Searching crystals that contain magnesium for a target formation energy

The aim is to find, among 14 crystals that contain magnesium, one with a formation energy of −2.51 eV/atom (tolerance 0.08 eV/atom). Each candidate is calculated in turn with MACE-MPA-0 in MACE 0.3.16. The table lists the volume per atom of each candidate, taken from earlier calculations.

| candidate | volume per atom (Å³) |
|---|---|
| MgZnO2 (C2/c) | 9.91 |
| Mg2ZnCdSe4 (R-3m) | 21.19 |
| MgZn3S4 (Pmm2) | 20.92 |
| Mg2CdAsP (P-4m2) | 21.11 |
| YMgGe (Cmcm) | 22.52 |
| MgAlInO4 (Imma) | 11.49 |
| Mg3Zn4CdSe8 (Pm) | 25.81 |
| Mg2ZnPt3 (R-3m) | 16.87 |
| Mg2HfTiO6 (Pmm2) | 14.15 |
| MgBe2B2O6 (Pnnm) | 7.90 |
| Mg3B2S6 (Pnnm) | 18.37 |
| MgCu2GeSe2S2 (C2) | 21.50 |
| Mg2Zn2TeSe3 (R3m) | 27.15 |
| MgZnTe2 (P-4m2) | 32.22 |

For crystals that contain magnesium, earlier results mostly pair a larger volume per atom with a higher formation energy, and this guides the search.

Starting with MgZnTe2, the formation energy comes out as −0.68 eV/atom.

Too high. Next is Mg2ZnPt3, with the smaller volume per atom of 16.87 Å³, giving −0.67 eV/atom.

Contrary to the rule of thumb, Mg2ZnPt3 moved the result away from the target. The volume per atom alone does not decide, and the search continues. Since the value is too high, we pick MgBe2B2O6 with its smaller volume per atom (7.90 Å³) and obtain −2.50 eV/atom.

The target, −2.51 eV/atom, is met within tolerance, so the search ends with this crystal after three runs.